A search over crystals of space group P4/mmm that contain nitrogen for a chosen basal-plane product of resistivity and mean free path

In this exercise we look among 8 crystals of space group P4/mmm that contain nitrogen for one with a basal-plane product of resistivity and mean free path of 6.5 ×10⁻¹⁶ Ω m², within 0.2 ×10⁻¹⁶ Ω m². The basal-plane product of resistivity and mean free path is calculated for one candidate at a time with r2SCAN in the unnamed plane-wave code. Earlier calculations already give the Fermi velocity for each candidate, as listed in the following table.

| candidate | mean Fermi velocity (×10⁵ m/s) |
|---|---|
| TiTaCN | 8.2 |
| ZrHfCN | 9.0 |
| HfTiN2 | 7.5 |
| HfTaCN | 9.2 |
| TiNbCN | 7.7 |
| HfNbCN | 8.0 |
| Zr2CN | 8.5 |
| ZrTiN2 | 7.4 |

For crystals of space group P4/mmm that contain nitrogen, earlier results suggest that a higher Fermi velocity mostly goes with a larger basal-plane product of resistivity and mean free path. This trend helps us decide which candidate to try next.

We begin the search with Zr2CN, obtaining a basal-plane product of resistivity and mean free path of 11.9 ×10⁻¹⁶ Ω m².

Since we are above the target, the next candidate should have a lower Fermi velocity. We choose ZrTiN2, whose Fermi velocity is 7.4 ×10⁵ m/s, and get 6.4 ×10⁻¹⁶ Ω m².

This crystal is therefore the one we were looking for, and the search ends here.